This search looked for a linear thermal expansion coefficient at 300 K of 25 ×10⁻⁶/K, within 1 ×10⁻⁶/K, among 13 crystals that contain thallium. The linear thermal expansion coefficient at 300 K was computed candidate by candidate with PBEsol in Quantum ESPRESSO 7.5. For reference, the candidates' Debye temperatures from earlier calculations were as follows.

| candidate | elastic Debye temperature (K) |
|---|---|
| MgTl (CsCl type) | 101.49 |
| LiTl (CsCl type) | 178.99 |
| SrTl (CsCl type) | 160.10 |
| Y3Zn2Tl (P-3m1) | 258.46 |
| NaTlO2 (R-3m) | 319.98 |
| CaTl3 (Cu3Au type) | 140.85 |
| TlI (rock salt) | 101.67 |
| Sc3TlB (Pm-3m) | 382.39 |
| Y3MgTl2 (P-3m1) | 222.87 |
| Ca3Tl2Cd (P-3m1) | 201.10 |
| Y2TlAg (Heusler) | 215.16 |
| InTlS2 (R-3m) | 224.56 |
| YTlS2 (R-3m) | 252.29 |

The search drew on earlier results for crystals that contain thallium, in which a higher Debye temperature mostly coincided with a smaller linear thermal expansion coefficient at 300 K.

The first candidate was Sc3TlB, with a calculated linear thermal expansion coefficient at 300 K of 10 ×10⁻⁶/K. Too low. A lower Debye temperature was sought, and Y3MgTl2, at 222.87 K, gave 14 ×10⁻⁶/K. Below target, so the search moved to a lower Debye temperature: TlI (101.67 K) gave 35 ×10⁻⁶/K. From the last two points, a straight line gave about 159.38 K for the Debye temperature at the target. SrTl, with 160.10 K, was nearest among those left and gave 20 ×10⁻⁶/K. A linear estimate from the last two results placed the target near a Debye temperature of 140.62 K. The closest candidate left was CaTl3, at 140.85 K, which gave 27 ×10⁻⁶/K. After five runs, no crystal was found. The results and the search rule placed the Debye temperature of the wanted crystal between 140.85 K and 160.10 K, and none of the remaining candidates lay in that interval. The nearest value came from CaTl3, with 27 ×10⁻⁶/K.